# Al3InN4 (P-43m): matching a target density by varying the pressure

The task was to set the pressure so that Al3InN4 (P-43m) had a density of 4.528 g/cm³, within 0.005 g/cm³. Calculations with PBE in VASP 6.6.1 answered it. The available settings were 0, 1.5, 3 and 4.5 GPa. No others could be used.

At 3 GPa, the first run gave 4.490 g/cm³.

So far the result was too low. It is known that pressure raises the density. That pointed to 4.5 GPa as the next setting. The run gave 4.526 g/cm³.

That met the tolerance. The search was over after two runs.